A search among crystals that contain cobalt for a chosen formation energy

We looked for a crystal with a formation energy of -2.0156 eV/atom, within 0.0400 eV/atom, among 13 crystals that contain cobalt. Each candidate was calculated in turn with LDA in SIESTA.

The mean nearest-neighbour distance of each candidate was known from earlier calculations and is listed in the following table.

```
candidate	mean nearest-neighbour distance (Å)
Co2NiSi6 (P-3m1)	2.2727
CoSb2 (P2_1/c)	2.4968
TiCo2O4 (spinel)	1.8862
Mn2CoSb (F-43m)	2.5391
Co5CuAg2 (P3m1)	2.4530
Al4CoNi2Ag (P4/mmm)	2.4802
Co2NiPdSi3Ge (Pm)	2.2809
Co2NiS4 (spinel)	2.1464
TaAlCoRu (Pmmm)	2.5736
CoMo2 (fluorite)	2.4397
CoSi2 (I4/mmm)	2.3123
MnBe2Co (Heusler)	2.2403
CoNiPd2 (P3m1)	2.4670
```

Previous results had indicated that, among crystals that contain cobalt, a larger mean nearest-neighbour distance usually meant a higher formation energy, and candidates were chosen with this in view.

The first candidate was CoNiPd2, whose formation energy came out at 0.0901 eV/atom. The result exceeded the target, and a candidate with a smaller mean nearest-neighbour distance was chosen, TiCo2O4 at 1.8862 Å. This gave -1.9963 eV/atom. This crystal matched the target, and the search was complete after two runs.